Runs with PBEsol in GPAW 26.7.0 are used to find the share of F replaced by Cl at which LuYF6 (Fm-3m) has a mean nearest-neighbour distance of 2.1465 Å, to within 0.0200 Å. Calculations are available only at the following settings: 0, 33.3, 50, 83.3 and 100 %.

The search begins at 100 %, which gives 2.5644 Å. With the first value too high at an end of the available range, all remaining settings lie on one side of it. Next comes 50 %, at which the result is 2.2933 Å. A linear estimate from the last two runs puts the target at about 23 %. The closest setting available is 33.3 %, and it gives 2.2405 Å. A straight line through the last two runs reaches the target at about 4 %. The nearest available setting is 0 %, which gives 2.1362 Å. As this falls within the tolerance, the search is complete.